## A worked search: minimum direct gap across crystals that contain selenium

In this example we search 12 crystals that contain selenium for one with a minimum direct gap of 0.83 eV, within 0.09 eV. Each candidate's minimum direct gap is calculated in turn with r2SCANh in the unnamed plane-wave code. A separate method, r2SCAN, was used to relax the crystal structures before these calculations were run.

The table below lists the mean atomic mass of each candidate, which is already known.

| candidate | structure | mean atomic mass (u) |
|---|---|---|
| Cd2TeSe | I-42d | 107.8 |
| Zn2TeSe | I-42d | 84.3 |
| Mg2Zn2SeS3 | P3m1 | 44.3 |
| Mg2TeSe | I-42d | 63.8 |
| CdHgSeS | Pmm2 | 106.0 |
| CdPbSeS | Pmm2 | 107.7 |
| Ge8Te4SeS3 | R-3m | 79.2 |
| SnPb3Te2Se2 | Pm | 144.2 |
| LiTaCu2Se4 | P-42m | 78.9 |
| PtPb3Te2Se2 | Pm | 153.7 |
| Pb8Te4SeS3 | R-3m | 146.4 |
| MgCdSeS | Pmm2 | 61.9 |

In earlier results for crystals that contain selenium, the mean atomic mass and the minimum direct gap mostly move in opposite directions, with a higher mean atomic mass going with a smaller minimum direct gap. This tells us which candidate to pick.

The first candidate is Mg2Zn2SeS3. Its minimum direct gap comes out as 3.06 eV.

That is too high, so we pick a crystal with a higher mean atomic mass: Cd2TeSe, whose mean atomic mass is 107.8 u. It gives 1.53 eV.

Fitting a straight line to the last two results, we expect the target near a mean atomic mass of 136.9 u. We try SnPb3Te2Se2, the nearest remaining candidate at 144.2 u, and get 1.00 eV.

Since the value is too high, we look for a higher mean atomic mass. PtPb3Te2Se2 has 153.7 u, and its result is 0.90 eV.

This lies within the tolerance, so we have found our crystal after four runs.